# Finding the strain along [0001] under uniaxial stress at which LaAl2Ge2 (P-3m1) reaches a wanted uniaxial stress

We look for the strain along [0001] under uniaxial stress at which LaAl2Ge2 (P-3m1) has a uniaxial stress of 1.00 GPa (to within 0.10 GPa), using MACE-MPA-0 in MACE 0.3.16. Runs can be performed at -2, -1, +1 and +2 %, but not at any intermediate setting.

At +1 %, the first result is 0.53 GPa. The result so far is too low. Since more stretching needs more tensile stress, we move to +2 %, which gives 0.95 GPa. That result meets the target of 1.00 GPa within the tolerance, and we stop after two runs.